Suppose we want the effective hole mass of Si2P2O (Cmc2_1) to be 0.724 mₑ, within 0.010 mₑ. At which biaxial strain in the (001) plane does this happen? We find out through calculations with TPSS, run in VASP. For these calculations we started from crystal structures that had been relaxed with PBE. Only -2, -1, 0, +1 and +2 % are available as settings for the runs, and any answer must be chosen from among them.

At 0 %, the starting point of the search, the result is 0.853 mₑ. That lies above the target, and one run alone cannot tell us the direction. A second run at +1 % gives 0.933 mₑ. The last two runs define a straight line that crosses the target at around -1.6 %. At -2 %, the closest setting to that, the result is 0.722 mₑ. That result is close enough to the target, 0.724 mₑ, and the search ends after three runs.

Before moving on, let us collect the runs we have just described in one table, keeping the order in which they were done.

| strain (%) | hole mass (mₑ) |
|---|---|
| 0 | 0.853 |
| 1 | 0.933 |
| -2 | 0.722 |